**The hunt for a set effective electron mass among crystals of space group Cm**

There are 16 crystals of space group Cm to choose from, and the target is an effective electron mass of 0.829 mₑ, within 0.030 mₑ. Each candidate gets its own PBE calculation in CP2K 2026.2.

Earlier calculations already give the band gap of each candidate, as the table shows.

\begin{tabular}{lr}
\hline
candidate & band gap (eV) \\
\hline
Y3Ga2InN6 & 1.35 \\
Mg3ZnCdO5 & 1.50 \\
HfGe2SnO8 & 1.99 \\
Sc3AlB2N6 & 1.69 \\
Ga3InP4 & 0.90 \\
Al3InO6 & 1.23 \\
MgZnCdO3 & 0.88 \\
Hf2SiGeO8 & 4.37 \\
Zr4SN4O & 2.01 \\
Al2Ga2GeO8 & 2.64 \\
Al5Ga3As7P & 1.20 \\
Zn2Pb3Se2S3 & 1.22 \\
RbLaZrHfO6 & 3.19 \\
La2LuAlO6 & 3.18 \\
Zn6Al3GaO12 & 1.47 \\
Ga3In2As2P3 & 0.37 \\
\hline
\end{tabular}

For crystals of space group Cm, earlier calculations suggest that the effective electron mass is mostly larger when the band gap is larger. The choice of candidates follows that trend. The search starts with La2LuAlO6, which gives 0.445 mₑ. Below the target, then. Next in line is Hf2SiGeO8, chosen for its larger band gap of 4.37 eV, and it gives 0.825 mₑ. That matches the target of 0.829 mₑ, so this crystal is the one sought.